# The density of crystals with the cubic perovskite structure that contain oxygen and a search for a set value

Which of 11 crystals with the cubic perovskite structure that contain oxygen has a density of 8.9 g/cm³, within 0.2 g/cm³? We calculate the density for one candidate at a time, using PBEsol in VASP. For each candidate, the mean atomic mass is known in advance. The values are listed here.

```
candidate,mean atomic mass (u)
PbBiO3,92.84
TiGeO3,33.70
ZrGeO3,42.37
ScAlO3,23.99
HfGeO3,59.82
BaCrO3,47.46
PrVO3,47.97
SrCoO3,38.91
CaGeO3,32.14
GeSiO3,29.74
LaScO3,46.37
```

Earlier results for crystals with the cubic perovskite structure that contain oxygen show a trend. Those with a higher mean atomic mass mostly have a higher density. I used this to choose the next candidate.

First we calculate ScAlO3. It gives 4.2 g/cm³. That value is too low. We move to a higher mean atomic mass and take HfGeO3, whose mean atomic mass is 59.82 u. The result is 7.5 g/cm³. The value is too low, so the next crystal needs a higher mean atomic mass. We try PbBiO3 (92.84 u) and get 9.6 g/cm³. The closest result was PbBiO3's, at 9.6 g/cm³. It is still outside the range where the wanted crystal should be. That range is 59.82 u to 92.84 u for the mean atomic mass, based on the results so far and the search rule. No untried candidate falls inside it, so the search ends here.